The question is which of 12 crystals that contain strontium has a minimum direct gap of 1.52 eV, within 0.09 eV. The minimum direct gap is calculated for one candidate at a time with optB88-vdW in CP2K. The geometries used here come from an earlier relaxation with r2SCAN. The table below gives the mean atomic mass of each candidate, which is already available.

| candidate | structure | mean atomic mass (u) |
|---|---|---|
| SrTiO3 | I4/mcm | 36.70 |
| BaSr2Sn3O9 | P4/mmm | 54.18 |
| SrBi2O6 | P-31m | 66.84 |
| Sr3P4 | Fdd2 | 55.25 |
| BaSr2Ti3O9 | P4/mmm | 40.01 |
| Sr6BiAsN2 | Fm-3m | 83.76 |
| SrCu2O2 | I4_1/amd | 49.34 |
| SrSe2C2N2 | C2/c | 42.51 |
| SrTe2C2N2 | C2/c | 56.41 |
| SrTi2PbO6 | P4/mmm | 48.65 |
| SrH2 | Pnma | 29.88 |
| Sr2HfTiO6 | P4/mmm | 49.76 |

Since earlier results for crystals that contain strontium show that a higher mean atomic mass mostly comes with a smaller minimum direct gap, that relation is used to decide which candidate to try. The search begins with Sr2HfTiO6, for which the minimum direct gap is 2.24 eV. That is too high, so the next candidate should have a mean atomic mass that is higher: SrTe2C2N2, with 56.41 u. It gives 2.39 eV. For SrTe2C2N2 the value went the wrong way despite the rule of thumb, which shows that the mean atomic mass alone does not decide the outcome. Even so, the search goes on. As the result lies above the target, the search continues with SrBi2O6, where the mean atomic mass is higher at 66.84 u, and obtains 1.57 eV. This is the one we were after, which ends the search after three runs.